# Al2InN3 (P-3m1): finding the biaxial strain in the (0001) plane that gives a chosen minimum direct gap

Goal: find the biaxial strain in the (0001) plane at which Al2InN3 (P-3m1) has a minimum direct gap of 3.96 eV (±0.02 eV). All runs used HSE06@PBE in GPAW 26.7.0. All structures had been relaxed with PBE before these runs. Runs are only available at -2, -1, 0, +1 and +2 %.

First run at 0 %, result 3.86 eV. That falls short, and the direction isn't clear from one run. At −2 % I get 4.00 eV. A straight line through the last two runs reaches the target at about −1.4 %. The nearest available setting is −1 %, which gives 3.95 eV. This is within the tolerance, and the search is done.